Matching a target density of Cd (hcp) through adjustment of the pressure

The question considered here is which pressure brings the density of Cd (hcp) to 9.132 g/cm³, to within 0.030 g/cm³. It is answered by calculations in UPET 0.3.1 with PET-OMAD-S. Runs were possible at 0, 1.5, 3 and 4.5 GPa only, and the discussion below is confined to these settings.

The search begins at 0 GPa, where the result is 8.904 g/cm³. At 3 GPa, the calculation gives 9.378 g/cm³. This setting was selected because the preceding value was too low and because pressure raises the density. Drawing a straight line through the two most recent results, the target would be met at approximately 1.4 GPa. The calculation is therefore made at 1.5 GPa, the nearest available setting, and gives 9.150 g/cm³. This is sufficiently close to the target value of 9.132 g/cm³, and the search ends here.

The runs described above are collected in the table below, in the order in which they were carried out.

\begin{tabular}{lr}
\hline
pressure (GPa) & density (g/cm³) \\
\hline
0 & 8.904 \\
3 & 9.378 \\
1.5 & 9.150 \\
\hline
\end{tabular}